The aim is to identify, among 11 crystals of three elements, one with a mean nearest-neighbour distance of 1.92 Å within 0.03 Å. The candidates are calculated one after the other with rev-vdW-DF2 in VASP.

Values of the mean atomic mass, known beforehand for every candidate, are collected in the following table.

| candidate | mean atomic mass (u) |
|---|---|
| TiSnSe4 (P2/m) | 80.4 |
| Fe2PCl (P4mm) | 44.5 |
| Pb2TeO (P-4m2) | 139.5 |
| Mo4Te5S3 (Pm) | 93.2 |
| InCuCl4 (C2/m) | 53.4 |
| In2SeS (P-3m1) | 85.2 |
| TaMoSe4 (Pm) | 98.8 |
| SnPbC2 (P3m1) | 87.5 |
| CuPH4 (Cmmm) | 16.4 |
| GaInN2 (Pmmn) | 53.1 |
| ZnCdO2 (Pmmm) | 52.4 |

Earlier results for crystals of three elements show that those with a higher mean atomic mass mostly have a larger mean nearest-neighbour distance. This is used to guide the choice of candidates.

As the first candidate, Mo4Te5S3 is taken. Its mean nearest-neighbour distance comes out as 2.54 Å. The value is too high. The next candidate is therefore Fe2PCl, whose mean atomic mass is lower, at 44.5 u, and for which 2.31 Å is obtained. A crystal with a lower mean atomic mass is needed because the last value is too high. The choice falls on CuPH4 (mean atomic mass 16.4 u), which gives 1.76 Å. The search closes without a crystal being identified. From the values computed so far and from the guiding rule, a mean atomic mass between 16.4 u and 44.5 u is indicated for the sought crystal. No candidate that remains untried lies within this range. The nearest value, 1.76 Å, was found for CuPH4.